The question is at which pressure the density of Cu5AuSn6 (P-3m1) reaches 8.958 g/cm³, within 0.030 g/cm³. This can be answered with calculations using r2SCAN in VASP. Runs can be set up at 0, 2, 4 and 8 GPa, but not at any setting other than these.

The first run, at 4 GPa, gives 9.148 g/cm³.

Here it helps to recall that pressure raises the density. The value is currently too high, so the next run uses 2 GPa and gives 8.973 g/cm³. This result is close enough to 8.958 g/cm³, and the search ends after two runs.